For GaCuAsCl (Cc), the strain along [010] under uniaxial stress giving a transverse strain of 0.18 % (within 0.04 %) is determined by MACE-MPA-0 calculations in MACE. Only the settings -1.5, -0.75, +0.75 and +1.5 % are accessible to the calculations.

A first run at +0.75 % gives -0.20 %. The result so far is too low. The search continues on the side indicated by the fact that a crystal that is stretched in one direction usually shrinks across it, with -1.5 % giving 0.42 %. By linear estimate from the last two runs, the target lies at about -0.63 %. The run at -0.75 %, the nearest setting available, gives 0.21 %. This satisfies the target within tolerance, and the search ends.